**Selecting one of the films that contain gallium by its band gap**

The search looks among 11 films that contain gallium for one with a band gap of 0.8 eV, to within 0.1 eV. Candidates are calculated one after the other with PBEsol in VASP.

For each candidate, the mean nearest-neighbour distance is already known from earlier calculations:

<table>
<tr><th>candidate</th><th>crystal structure</th><th>film</th><th>mean nearest-neighbour distance (Å)</th></tr>
<tr><td>AlGaCo2(110)</td><td>P4/mmm</td><td>4.0 Å</td><td>2.45</td></tr>
<tr><td>Ga3Bi2P(110)</td><td>–</td><td>13 Å, P at the surface</td><td>2.56</td></tr>
<tr><td>GaInN2(100)</td><td>Pmn2_1</td><td>5.0 Å</td><td>1.94</td></tr>
<tr><td>Ga2In3As2P3(010)</td><td>Imm2</td><td>6.1 Å</td><td>2.47</td></tr>
<tr><td>AlGa2As2P(11-20)</td><td>P3m1</td><td>4.0 Å</td><td>2.35</td></tr>
<tr><td>GaInPt(110)</td><td>half-Heusler</td><td>8.7 Å</td><td>2.59</td></tr>
<tr><td>Ga2InBiSb2(11-20)</td><td>P3m1</td><td>8.9 Å</td><td>2.69</td></tr>
<tr><td>Ga3As2P(010)</td><td>Imm2</td><td>17.8 Å</td><td>2.38</td></tr>
<tr><td>Al2GaAsP2(11-20)</td><td>P3m1</td><td>3.9 Å</td><td>2.31</td></tr>
<tr><td>ScAl2GaO6(10-10)</td><td>P-3m1</td><td>8.2 Å</td><td>1.86</td></tr>
<tr><td>Ga2Sn(001)</td><td>–</td><td>7 Å, Ga at the surface</td><td>3.04</td></tr>
</table>

Earlier results for films that contain gallium show that those with a larger mean nearest-neighbour distance mostly have a smaller band gap. This guides the choice of the next candidate.

The first candidate is Ga3Bi2P(110), with a band gap of 0.0 eV.

The value falls short of the target. Next is Al2GaAsP2(11-20), which has a smaller mean nearest-neighbour distance (2.31 Å), and it gives 1.9 eV.

On a straight line through the two latest results, the target corresponds to a mean nearest-neighbour distance near 2.45 Å. Next is AlGaCo2(110), the closest of those left at 2.45 Å. It gives 0.0 eV.

A linear estimate places the target at a mean nearest-neighbour distance of about 2.39 Å. The nearest candidate still available is Ga3As2P(010), with 2.38 Å, and its result is 0.8 eV.

With this result the target is met, and the search among the crystals is complete.